Using WC in GPAW 26.7.0, we search for the strain along [110] under uniaxial stress at which the uniaxial stress of AlAgSe2 (I-42d) equals 0.92 GPa within 0.09 GPa. Runs are possible only at -1.6, -0.8, +0.8 and +1.6 %.

The first result, at +0.8 %, is 0.45 GPa.

The value so far is too low. Since more stretching needs more tensile stress, the next run used +1.6 %, which gave 0.87 GPa.

That lies within tolerance of the target of 0.92 GPa. The search ends after two runs.